Among 12 films with (110) faces that contain platinum, we seek one whose maximum atomic spin moment is 3.190 μB, to within 0.100 μB. Runs in SIESTA with PBEsol give the maximum atomic spin moment candidate by candidate.

The density of states near the Fermi level of each candidate is known from earlier calculations and appears below.

```
candidate	crystal structure	film	DOS within 0.2 eV of the Fermi level (states/eV per atom)
FeNiPt2(110)	Pmmm	6.5 Å	1.05
MnPtAs(110)	half-Heusler	6.3 Å	0.38
CoPt2Mo(110)	–	8 Å, Mo at the surface	0.99
FeNi2Pt(110)	Pmmm	4.2 Å	1.02
Fe2NiPt(110)	Pmmm	6.4 Å	0.89
Ni2AuPt(110)	–	8 Å, Au at the surface	1.45
CoNiPt(110)	I4mm	7.4 Å	1.22
Al4CoPtRu2(110)	P4/mmm	4.2 Å	1.07
MnCoPt2(110)	–	8 Å, Mn at the surface	1.13
NiPt(110)	–	8 Å, Pt at the surface	1.64
CoNiPt2(110)	–	8 Å, Ni at the surface	1.40
Ni2Pt(110)	I4/mmm	9.3 Å	1.62
```

Among films with (110) faces that contain platinum, earlier results show that a higher density of states near the Fermi level mostly goes with a smaller maximum atomic spin moment. This guides the choice. For CoNiPt2(110), the first candidate, the calculation gives 1.893 μB. The result stays under the target. The next candidate, FeNiPt2(110), has a lower density of states near the Fermi level (1.05 states/eV per atom) and gives 3.194 μB. That is within the tolerance, so this crystal is the one sought. The search stops here.